Locating the target formation energy in a screen of crystals that contain magnesium

Which of 12 crystals that contain magnesium has a formation energy of 0.412 eV/atom, within 0.100 eV/atom? We calculate the formation energy for one candidate at a time, with PBE in VASP. The volume per atom of each candidate is known from earlier calculations:

| candidate | structure | volume per atom (Å³) |
|---|---|---|
| MgZn4CuO6 | P3m1 | 12.3 |
| MgTi2GeO6 | R3 | 11.3 |
| MgVGa2 | P-43m | 17.8 |
| MgCdPb2O6 | R3 | 13.6 |
| Mg8ZnCdO10 | C2/m | 10.1 |
| Er2MgNi2 | P4/mbm | 19.6 |
| MgAu2SnSe4 | C2/m | 24.3 |
| Cs2Mg5V2Sn | I4/mmm | 33.6 |
| MgSc2N2F2 | F-43m | 13.5 |
| MgTl2N2 | R-3m | 16.2 |
| Mg5Zn3O8 | R3m | 9.9 |
| MgIn3 | I4/mmm | 25.4 |

Among crystals that contain magnesium, a larger volume per atom has mostly gone with a higher formation energy in earlier results, and the choice follows this.

The first candidate is MgIn3, with a formation energy of −0.042 eV/atom.

The value falls short, so we choose a larger volume per atom. Cs2Mg5V2Sn, with 33.6 Å³, gives 0.476 eV/atom.

This crystal is therefore the one looked for. Search complete after two runs.